Setting the volume per atom of AlGaInP3 (P3m1) by adjusting the strain along [1-100] under uniaxial stress

At what strain along [1-100] under uniaxial stress does AlGaInP3 (P3m1) reach a volume per atom of 23.11 Å³, to within 0.01 Å³? Calculations with GFN1-xTB in tblite answer this. The runs are restricted to -2.25, -1.5, -0.75 and 0 %. No other settings can be used.

A first calculation at -2.25 % yields 22.88 Å³. The value so far is too low. Since stretching a crystal usually gives it more volume, the next run moves to -0.75 %, which gives 23.03 Å³. On a straight line through the two most recent points, the target would be met at about +0.05 %. The closest available setting, 0 %, gives 23.11 Å³. The result lies within the tolerance, which ends the search after three runs.